Finding the pressure at which Ta2O5 (Cmmm) reaches a target lattice parameter b

Here the pressure is varied until the lattice parameter b of Ta2O5 (Cmmm) comes to 12.9485 Å, allowing 0.0060 Å either way. Each run is a PBEsol calculation in Quantum ESPRESSO. Of all the settings one might want, only 0, 1.5, 3, 4.5 and 6 GPa can actually be computed.

The first run, at 0 GPa, gives 13.0084 Å.

The value so far is too high. Since pressure usually shortens the lattice parameters, the next setting to try is 3 GPa, which gives 12.9486 Å. This result is close enough to 12.9485 Å, and the search ends after two runs.